For 9 crystals of three elements, the effective hole mass is calculated successively with PBEsol in Quantum ESPRESSO until one is found with a value of 2.688 mₑ, within 0.050 mₑ. Earlier calculations provide the minimum direct gap of each candidate, as listed in the following table.

| candidate | minimum direct gap (eV) |
|---|---|
| Mg2Ge3O8 (C2/m) | 3.6 |
| Ba3Y2O6 (I4/mmm) | 2.6 |
| Sr2AuP (Heusler) | 0.9 |
| MgZn4O5 (I-4) | 1.1 |
| Rb3Sb2Cl9 (P321) | 2.4 |
| Zn4TeSe3 (P3m1) | 0.5 |
| GaAlN2 (P-6m2) | 1.9 |
| Al4Sb3As (P-4m2) | 0.8 |
| K3TeF (Pm-3m) | 2.5 |

Among crystals of three elements, previous calculations indicate that a larger minimum direct gap generally accompanies a larger effective hole mass. The search is directed accordingly.

The search begins with MgZn4O5, for which the calculation gives 0.580 mₑ. Since the value falls short of the target, the search turns to a crystal with a larger minimum direct gap, namely Mg2Ge3O8 (3.6 eV). The result is 2.697 mₑ. The value lies within the tolerance of the target, and the crystal sought has been identified after two runs.